Calculations with HSE06@PBE in GPAW determine the biaxial strain in the (001) plane at which the minimum direct gap of Si5GeN8 (Cc) comes to 5.43 eV, within 0.03 eV. All calculations use structures relaxed earlier with r2SCAN. Calculations are available only at -1, 0, +1 and +2 %.

The first run, at −1 %, gives 6.08 eV. With the first run at an extreme setting giving too high a value, the search can continue on one side only. It continues with 0 %, which gives 5.88 eV. The last two runs, joined by a straight line, reach the target at about +2.2 %. The run at +2 %, the nearest setting, yields 5.41 eV. The result is within the tolerance, so the search stops here, after three runs.

The following table collects each run described, in chronological order.

| strain (%) | minimum direct gap (eV) |
|---|---|
| −1 | 6.08 |
| 0 | 5.88 |
| 2 | 5.41 |